Calculations with PBE in Quantum ESPRESSO are used to search 9 films with (10-10) faces that contain cobalt for one with a maximum atomic spin moment of 1.84 μB, within 0.02 μB. Only one candidate is calculated at a time.

The following values of the density of states near the Fermi level are available from earlier calculations.

| candidate | crystal structure | film | DOS within 0.2 eV of the Fermi level (states/eV per atom) |
|---|---|---|---|
| CoIr(10-10) | NiAs type | 9.2 Å | 1.5 |
| Co2Pd(10-10) | P6_3/mmc | 7.2 Å | 1.4 |
| Co(10-10) | P6_3/mmc | 4.3 Å | 1.1 |
| ZnCo(10-10) | P6/mmm | 11.3 Å | 0.8 |
| AlCo(10-10) | R-3m | 3.9 Å | 1.1 |
| CoRu3(10-10) | – | 9 Å, Co at the surface | 1.3 |
| CoRh(10-10) | R-3m | 4.6 Å | 1.4 |
| CoRu(10-10) | P-3m1 | 9.2 Å | 1.2 |
| Ti3CoO2(10-10) | – | 10 Å, Co at the surface | 0.4 |

Among films with (10-10) faces that contain cobalt, a higher density of states near the Fermi level has mostly been found to go with a larger maximum atomic spin moment. The choice of candidates is guided accordingly. The first candidate chosen is Ti3CoO2(10-10). Its maximum atomic spin moment is calculated as 1.07 μB. Since the result falls short of the target, the next candidate should have a higher density of states near the Fermi level. CoRu(10-10) is chosen (1.2 states/eV per atom), and 1.87 μB is obtained. This is too high, so a crystal with a lower density of states near the Fermi level is taken next: Co(10-10), whose density of states near the Fermi level is 1.1 states/eV per atom. It gives 1.85 μB. The search is concluded here, as this crystal gives the required value.